Of 12 crystals of space group I-4m2, one with an elastic constant C13 of 39.9 GPa, within 0.8 GPa, is sought. Each candidate is calculated in turn with PET-MAD-S 1.6 in UPET 0.3.1.

The volume per atom of each candidate is known from earlier calculations:

<table>
<tr><th>candidate</th><th>volume per atom (Å³)</th></tr>
<tr><td>Sn4Pb</td><td>36.848</td></tr>
<tr><td>LaGa3Ag</td><td>20.273</td></tr>
<tr><td>AlGa4Sb5</td><td>29.038</td></tr>
<tr><td>GaIn2P3</td><td>23.796</td></tr>
<tr><td>GaIn2SbAs2</td><td>28.479</td></tr>
<tr><td>Mg3Be2Se4S</td><td>21.657</td></tr>
<tr><td>Cd4HgSe5</td><td>29.039</td></tr>
<tr><td>Al2GaAsN2</td><td>14.047</td></tr>
<tr><td>AlGa2As3</td><td>22.861</td></tr>
<tr><td>Al3Ga2As4P</td><td>22.400</td></tr>
<tr><td>Ga2InSb2P</td><td>27.671</td></tr>
<tr><td>Ga2CuSbS2</td><td>21.944</td></tr>
</table>

Among crystals of space group I-4m2, a larger volume per atom has mostly gone with a lower elastic constant C13 in earlier results. The choice of candidate follows this trend.

The first candidate is Al3Ga2As4P. Its elastic constant C13: 49.9 GPa.

Above the target, so the choice moves to a larger volume per atom. AlGa2As3 (22.861 Å³) gives 47.3 GPa.

The result exceeds the target. Next: Ga2InSb2P, whose volume per atom is larger (27.671 Å³). Result: 39.4 GPa.

This crystal is the one sought, and the search ends.